## Finding the right strain along [001] under uniaxial stress for the mean nearest-neighbour distance of Sr2TaGaO6 (I4/m)

Our aim was to tune the strain along [001] under uniaxial stress until the mean nearest-neighbour distance of Sr2TaGaO6 (I4/m) came within 0.001 Å of 2.113 Å. All runs were done in UPET with PET-OMat-S. The runs were limited to -3, -2, -1 and 0 %, so no other settings were available to us.

At −3 %, the result is 2.104 Å. Our current value is too low. From physics we expect that stretching a crystal usually moves its atoms apart. Following that, we chose −2 %, and it gave 2.113 Å. This is close enough to 2.113 Å, and we are done after two runs.